Using PET-MAD-S 1.6 in UPET, runs at several settings of the biaxial strain in the (001) plane are made until the in-plane stress of Zr3HfO8 (Amm2) lies within 2.0 GPa of -8.3 GPa. The available settings are limited to -3, -1.5, +1.5 and +3 %.

A first calculation at +3 % gives 15.6 GPa. Given that more stretching needs more tensile stress and that the present value is too high, the next run uses -1.5 %. Its result is -9.0 GPa. The target value -8.3 GPa is reached within the tolerance, which ends the search. Exactly -8.3 GPa would require about -1.37 %, as interpolation between the runs shows.